## Solution sheet: biaxial strain in the (11-20) plane and the volume per atom of Hf2S (P6_3/mmc)

For Hf2S (P6_3/mmc), the volume per atom should be 19.620 Å³, within 0.030 Å³. Which biaxial strain in the (11-20) plane gives this? PBE calculations in VASP 6.6.1 are used to find out. The available settings are -0.75, 0, +0.75 and +1.5 %, and no others.

First run: −0.75 %. Result: 19.307 Å³.
The value so far is too low. We know that stretching a crystal usually gives it more volume. So the next setting is 0 %. It gives 19.464 Å³.
A linear estimate from the last two runs gives about +0.75 %. The closest setting we can use is +0.75 %. The result is 19.634 Å³.
This is within the tolerance of the target value. We stop here after three runs.